**Finding the biaxial strain in the (0001) plane that gives MgZnO2 (P3m1) a chosen in-plane stress**

We want the biaxial strain in the (0001) plane at which MgZnO2 (P3m1) has an in-plane stress of 2.63 GPa. A deviation of up to 0.60 GPa is acceptable. The calculations use LDA in VASP 6.6.1. Only the settings -3, -1.5, +1.5 and +3 % are open to us.

The starting point is -1.5 %. There the value is -3.36 GPa. So far the value is too low. We know that more stretching needs more tensile stress. The search therefore moves to +3 %. The result is 4.54 GPa.

The last two runs define a straight line. That line hits the target at roughly +1.9 %. The run at +1.5 %, the nearest setting, gives 2.81 GPa. The target was 2.63 GPa. This result lies within the tolerance, so we stop after three runs.